### Finding a match for a specified band gap among crystals of space group R-3c

We searched among 9 crystals of space group R-3c for one with a band gap of 1.3 eV, within 0.2 eV, calculating the band gap with PBEsol in FLEUR for one candidate at a time. The crystal structures used in these calculations had been relaxed beforehand with r2SCAN.

The mean atomic mass of each candidate is already known and is listed in the following table.

| candidate | mean atomic mass (u) |
|---|---|
| LaCoO3 | 49 |
| ScAlO3 | 24 |
| YAlO3 | 33 |
| LaAlO3 | 43 |
| Ca3N2 | 30 |
| Mg3N2 | 20 |
| CuAu2Sn3 | 136 |
| Zr3O | 72 |
| Al5Mo | 38 |

Earlier results for crystals of space group R-3c link a higher mean atomic mass to a smaller band gap in most cases, and this tendency served as a guide in choosing among them. The first candidate, Al5Mo, gives a band gap of 0.0 eV. The value falls short of the target, and we therefore selected Mg3N2, whose mean atomic mass of 20 u is lower. Its calculation gives 1.3 eV. The crystal thus meets the target of 1.3 eV within the tolerance and is the one the search was aimed at.